For Ta3NbP4 (Pm), the goal is a density of states near the Fermi level of 0.354 states/eV per atom, with a tolerance of 0.004 states/eV per atom. The setting to vary is the strain along [100] under uniaxial stress, and each run is a PBE calculation in GPAW. The available runs cover -2.4, -1.2, 0, +1.2 and +2.4 % and nothing in between.

At 0 %, the first calculation yields 0.395 states/eV per atom. To see which way the value moves after a first result that is too high, we add a run at +1.2 % and obtain 0.421 states/eV per atom. A linear estimate from the last two results points to about −1.9 %. We run the nearest available setting, −2.4 %, and get 0.356 states/eV per atom. The value meets the target of 0.354 states/eV per atom within the tolerance. The search is complete after three runs.